# The pressure that gives BaAl2SnO6 (P4/mmm) a chosen lattice parameter c

At what pressure does the lattice parameter c of BaAl2SnO6 (P4/mmm) come to 7.3437 Å, within a tolerance of 0.0070 Å? Calculations with rigid-ion Morse in LAMMPS 22 Jul 2025 are used to find out. For this question the available runs cover 0, 4, 8 and 12 GPa only.

The search begins at 0 GPa, where the result is 7.4767 Å.

The value so far is too high, and since pressure usually shortens the lattice parameters, the next setting to try is 8 GPa, which gives 7.3841 Å.

By a linear estimate from the last two runs, the target should lie near 11.5 GPa. Using the closest available setting, 12 GPa, gives 7.3442 Å.

The value is close enough to the target of 7.3437 Å, which ends the search after three runs.